At which pressure does the lattice parameter a of Zr4Pt7Ge6 (Im-3m) reach 8.174 Å, within 0.007 Å? We answer this with PET-OMAD-S calculations in UPET. We can run the calculation only at 0, 2.5, 5 and 10 GPa.

The search opens with a run at 2.5 GPa. It yields 8.212 Å. The value so far is too high. Since pressure usually shortens the lattice parameters, the next run moves to 5 GPa, which gives 8.176 Å. With this value inside the tolerance, the search stops. It takes two runs in all.